Among 11 films that contain cadmium, the target is a band gap of 0.51 eV to within 0.06 eV. Calculations use WC in SIESTA 5.4.2 and treat one candidate at a time.

Earlier calculations already provide the mean nearest-neighbour distance for each candidate. These values are:

```
candidate        crystal structure                     film  mean nearest-neighbour distance (Å)
ZnCdTeSe(11-20)                R3m                    6.6 Å                                2.526
Mg3ZnCd2O6(100)                  –  13 Å, Cd at the surface                                2.106
Cd2Ag3BiO6(010)               C2/m                   15.2 Å                                2.104
Mg6CdPb(0001)                    –  10 Å, Pb at the surface                                3.088
CaCdAu2(110)                     –   7 Å, Ca at the surface                                2.919
In2CdSn3(010)                    –  10 Å, Cd at the surface                                3.095
CdSn2Te3(10-10)              P-3m1                    7.8 Å                                2.919
Mg2Cd3O5(110)                    –   9 Å, Mg at the surface                                2.053
BaCdTe2(110)                     –  10 Å, Cd at the surface                                3.077
Mg6CdAu(0001)                    –  10 Å, Au at the surface                                2.954
Cd3Se2S(10-10)                   –   11 Å, S at the surface                                2.542
```

Earlier results show a trend for films that contain cadmium. Those whose mean nearest-neighbour distance is larger mostly have a smaller band gap, and this guides the selection. Candidate 1, Mg2Cd3O5(110), yields 0.95 eV. The result exceeds the target. Moving to a larger mean nearest-neighbour distance, we take ZnCdTeSe(11-20) (2.526 Å), which gives 1.71 eV. The result for ZnCdTeSe(11-20) departs from the expected trend, which shows that the mean nearest-neighbour distance is only a rough guide. The search proceeds. To bring the value down, In2CdSn3(010) is chosen for its larger mean nearest-neighbour distance of 3.095 Å. It yields 0.00 eV. That is too low, so a crystal with a smaller mean nearest-neighbour distance comes next: CdSn2Te3(10-10), with a mean nearest-neighbour distance of 2.919 Å. It gives 0.51 eV. This crystal fits the requirement within the tolerance, which completes the search after four runs.